Screening of crystals that contain cadmium for a chosen bulk modulus

Here the question is which of 9 crystals that contain cadmium reaches a bulk modulus of 46 GPa within 4 GPa, answered by calculating one candidate at a time with MACE-MPA-0 in MACE.

Earlier calculations provide the mean nearest-neighbour distance of each candidate, as given in the table below.

```
candidate    structure  mean nearest-neighbour distance (Å)
Mg2ZnCdO4         Imm2                                 2.11
Zn4CdSeS4          R3m                                 2.39
CdCu2SnSeS3         Cm                                 2.39
RbCd3HgAs3        Pmm2                                 2.89
ZnCdGePbO6          R3                                 2.01
La2TlCdAg4      P4/mmm                                 3.15
MgZn2CdTe4        P3m1                                 2.75
MgCdGe2As4         I-4                                 2.52
Cd3As2            Ia-3                                 2.69
```

For crystals that contain cadmium, earlier results indicate that the bulk modulus is mostly lower where the mean nearest-neighbour distance is larger. This relation was used to choose candidates.

To begin, MgZn2CdTe4 is taken, giving a bulk modulus of 40 GPa.

Below target. Next is MgCdGe2As4, chosen for its smaller mean nearest-neighbour distance (2.52 Å), with the result 55 GPa.

Next, Cd3As2 is chosen, since its mean nearest-neighbour distance of 2.69 Å lies nearest to 2.66 Å, where a straight line through the last two results meets the target. It gives 44 GPa.

Because this result lies within the tolerance, this crystal is the one sought, identified after three runs.